### The work function of films that contain copper: locating a crystal with a wanted value

Here it is shown how one of 10 films that contain copper can be found with a work function within 0.07 eV of 3.36 eV. Each calculation is made with PBE in CP2K 2026.2 and covers a single candidate.

The mean nearest-neighbour distance of each candidate is known from earlier calculations and is listed in the following table.

```
candidate,crystal structure,film,mean nearest-neighbour distance (Å)
Y3CuAu(100),–,"8 Å, Cu at the surface",2.8625
CuF2(001),P2_1/c,7.0 Å,1.8982
Zr10Zn3Cu2(100),–,"8 Å, Cu at the surface",2.8670
Cu2Pd7(311),–,"10 Å, Cu at the surface",2.6482
TiCu(001),P4/nmm,5.9 Å,2.6014
Al4CuPt(101),P4/mmm,13.4 Å,2.5113
InCu2Au2Sn(001),–,"13 Å, In at the surface",2.7497
Al2NiCu(110),P4/mmm,8.2 Å,2.4937
Cu2Pd5(100),C2/m,16.4 Å,2.6500
CuSe2(010),Pnnm,12.5 Å,2.4623
```

Among films that contain copper, a larger mean nearest-neighbour distance has mostly been found together with a smaller work function in earlier results. The search is guided by this rule.

A value of 4.67 eV is obtained for Al2NiCu(110), the first candidate.

The result lies above the target. For this reason Y3CuAu(100) is taken next, as its mean nearest-neighbour distance is larger (2.8625 Å). A value of 3.35 eV is obtained.

This result lies within the tolerance, and the search among the crystals is stopped here after two runs.